This section shows how the strain along [001] under uniaxial stress needed for a minimum optical phonon frequency of 88 cm⁻¹ in Li4AsH (I4_1/a) can be found by calculation. We accept a deviation of 1 cm⁻¹ and use r2SCAN+D3(BJ)-ATM in the unnamed code. In the present case, a calculation can be run at -2.25, -1.5, -0.75 and 0 % only.

At -2.25 %, the calculated value is 92 cm⁻¹. Since the first run sat at the edge of the available settings and its value was too high, the remaining settings all lie on one side. Of these, -0.75 % is tried next and gives 84 cm⁻¹. Assuming a straight line through the two most recent points, we expect the target at about -1.50 %. The run at -1.5 %, the nearest available setting, gives 88 cm⁻¹. Since this value is close enough to the target of 88 cm⁻¹, the search is complete. It took three runs.